Searching crystals of four elements for a target band gap

This search looks among 10 crystals of four elements for one whose band gap equals 0.80 eV, within 0.09 eV. Candidates are calculated one after the other with PBEsol+D3 in SIESTA 5.4.2. Before these calculations, the structures had been relaxed with a different method, r2SCAN.

The following table gives the mean atomic mass of every candidate, which is known in advance.

| candidate | mean atomic mass (u) |
|---|---|
| RbSn2As3O12 (R-3) | 41 |
| MgZnCd2O4 (Amm2) | 47 |
| Cd6TeSe3S2 (Pm) | 92 |
| Al2Ga3InN6 (R3) | 38 |
| Al2GaSb2P (Cm) | 66 |
| MgGaInO4 (R3m) | 39 |
| GaIn4Sb3As2 (Cm) | 104 |
| Cd8TeSe4S3 (P3m1) | 90 |
| Cd8Te3Se4S (P3m1) | 102 |
| AlSiCN (P3m1) | 20 |

The choice of candidates is guided by earlier results for crystals of four elements: there, a higher mean atomic mass mostly comes with a smaller band gap.

Starting with RbSn2As3O12, the calculated band gap is 2.52 eV. Because the value is too high, the search turns to Cd6TeSe3S2, which has a higher mean atomic mass (92 u). The calculation gives 0.38 eV. From the last two points, a straight line predicts a mean atomic mass of roughly 82 u. The nearest remaining crystal is Cd8TeSe4S3, with 90 u. It yields 0.75 eV. With this result inside the tolerance, the crystal is identified, and the workflow stops after three runs.